## Finding a target mean nearest-neighbour distance for P (Pm-3m) by varying the pressure

Here we search for the pressure that gives P (Pm-3m) a mean nearest-neighbour distance of 2.4038 Å, with a tolerance of 0.0030 Å, by running r2SCAN+D3(BJ) calculations in GPAW 26.7.0. Runs are available at 0, 2.5, 5 and 10 GPa and at no other settings.

We start at 0 GPa and get 2.4195 Å. The value so far is too high. We know that pressure usually brings the atoms closer together, so the next setting to try is 2.5 GPa. It gives 2.4043 Å. This is within the tolerance of the target, so the search ends here after two runs.